**Identifying, among crystals of space group Amm2, a crystal of given formation energy**

Which of 10 crystals of space group Amm2 has a formation energy of -2.5580 eV/atom, within 0.1000 eV/atom, is determined by calculating the formation energy of one candidate at a time with MACE-MPA-0 in MACE 0.3.16.

The following table lists the mean atomic mass, already known, for each candidate.

| candidate | mean atomic mass (u) |
|---|---|
| Ag8SbAs3 | 101 |
| ZrTiPb2O6 | 65 |
| KScNb2O6 | 37 |
| Zr3VCN3 | 47 |
| Ge3SnPb3C | 121 |
| ZnCd5O6 | 60 |
| Al4SbAs3 | 57 |
| ZrSnPb2O6 | 72 |
| MgHfTiO5 | 41 |
| SrTiO3 | 37 |

The selection relies on a trend seen in earlier results for crystals of space group Amm2: a higher mean atomic mass mostly accompanies a higher formation energy.

Starting with ZrSnPb2O6, the calculated formation energy is -2.0599 eV/atom. As the result lies above the target, ZnCd5O6 is chosen next for its lower mean atomic mass of 60 u. It yields -1.1791 eV/atom. Contrary to expectation from the mean atomic mass, the result for ZnCd5O6 is further from the target. The search proceeds with the remaining candidates. With the value too high, the next choice is KScNb2O6, whose mean atomic mass of 37 u is lower. The calculation gives -2.6435 eV/atom. With this result the target of -2.5580 eV/atom is met within the tolerance, and the search among the crystals ends here.